## A target effective electron mass among crystals that contain aluminium

The aim is to find, among 15 crystals that contain aluminium, a crystal whose effective electron mass is 0.15 mₑ within 0.02 mₑ. Each candidate is calculated in turn with r2SCAN in VASP 6.6.1. Earlier calculations give the band gap of each candidate, as listed below.

| candidate | structure | band gap (eV) |
|---|---|---|
| Al5SbAs5P | Cm | 0.4 |
| Al3In2B3N8 | Pm | 2.4 |
| Al8Sb6AsP | Amm2 | 1.0 |
| HfAl2SnO6 | P4/mmm | 1.9 |
| Y2AlGaO6 | R3 | 4.2 |
| AlAu2BiO4 | P-3m1 | 0.5 |
| AlIn6As7 | Cm | 0.4 |
| Li2AlGaTeSe3 | P1 | 2.7 |
| LuAlGa2O6 | R3 | 3.9 |
| Al5GaSb4As2 | Pm | 1.3 |
| Al4Sb3As | R3m | 0.8 |
| Al2GaInS6 | P-6m2 | 0.7 |
| Al2GaIn2As5 | R3m | 0.6 |
| ScAl2In3N6 | C2 | 2.2 |
| Al2GaAs2P | I-4m2 | 1.7 |

Earlier results for crystals that contain aluminium link band gap and effective electron mass: where the band gap is larger, the effective electron mass is mostly larger. This rule guides the search.

The first calculation, for LuAlGa2O6, gives 0.34 mₑ.

The result is too high. Next is Al3In2B3N8, whose band gap is smaller at 2.4 eV, and it gives 0.33 mₑ.

That is too high, so a crystal with a smaller band gap comes next: Al4Sb3As, with 0.8 eV. It gives 0.14 mₑ.

It is therefore the crystal that was sought, and no further candidates need checking.